## Finding the biaxial strain in the (010) plane that gives InTlTeSe (Ima2) a chosen strain normal to the plane

We want to know at which biaxial strain in the (010) plane the strain normal to the plane of InTlTeSe (Ima2) reaches -1.330 %, within 0.200 %. We answer this with PBEsol calculations in GPAW 26.7.0. Runs are available at -2, -1, +1 and +2 % and at no other settings.

The search opens with a run at +2 %, which gives -1.672 %. The value obtained so far is too low. Since a crystal that is stretched in a plane usually gets thinner across it, the next run uses +1 %, which gives -0.855 %. The target of -1.330 % is bracketed by the results of the adjacent settings +1 % and +2 %, and neither result lies within the tolerance. This ends the search without a match. The best available is +2 %, with -1.672 %, while a straight line between the two results gives about +1.6 % as the setting that would reach the target.